### Reaching a set Poisson's ratio in Si (diamond) by changing the share of Si replaced by C

Target: a Poisson's ratio of 0.231 for Si (diamond), with a tolerance of 0.008. We vary the share of Si replaced by C and calculate each case with PBEsol in Quantum ESPRESSO. The available runs are at 0, 62.5, 87.5 and 100 % only.

The first calculation is at 100 %, and it gives 0.077. The first run used a setting at the end of the range. Its result was too low. Only settings on one side remain. The next run uses 62.5 %. It gives 0.161. Right direction, too short a step. At 0 %, further on, we get 0.231. That is inside the tolerance. No further runs are needed.